Finding the strain along [001] under uniaxial stress that sets the transverse strain of ScTaPb2O6 (Amm2)

This search finds the strain along [001] under uniaxial stress for which the transverse strain of ScTaPb2O6 (Amm2) equals -0.166 % within 0.020 %. Calculations: MACE-MPA-0, MACE. The available settings are -1, -0.5, +0.5 and +1 %. No other settings can be run.

We start at -1 %. The result is 0.193 %. The current value is too high, and a crystal that is stretched in one direction usually shrinks across it. We therefore try +0.5 % and get -0.084 %. A straight line through the last two points gives about +0.94 %. The nearest available setting is +1 %. It yields -0.169 %. The value is close enough. The search ends after three runs.